## Locating a target effective electron mass among crystals of space group Cm

An effective electron mass of 0.38 mₑ, within 0.01 mₑ, is sought among 8 crystals of space group Cm, calculating the candidates one by one with PBEsol in the unnamed code.

The following table gives, for each candidate, the band gap obtained in earlier calculations.

```
candidate	band gap (eV)
ScAl2GaO6	3.8
Al2Ga2SbAs2P	0.5
Ca5CdO6	2.4
Sc2In2BN5	0.8
Cu2HgSiSeS3	0.4
Mg4BeCdTe6	2.1
Al2In3SbP4	0.8
Zn2AlAgS3O	1.0
```

In crystals of space group Cm, as earlier results show, the effective electron mass mostly rises with the band gap, being larger where the band gap is larger, and the choice follows this.

First, Sc2In2BN5 is calculated, giving 0.25 mₑ. The result is too low, which points to a larger band gap. The next candidate is therefore Mg4BeCdTe6, with a band gap of 2.1 eV, and it gives 0.16 mₑ. The rule of thumb fails for Mg4BeCdTe6, whose result moved away from the target, so more than the band gap is at work. The search goes on. Since the result is too low, ScAl2GaO6 is taken next, with its larger band gap of 3.8 eV. It gives 0.39 mₑ. With this value inside the tolerance, the search is complete after three runs.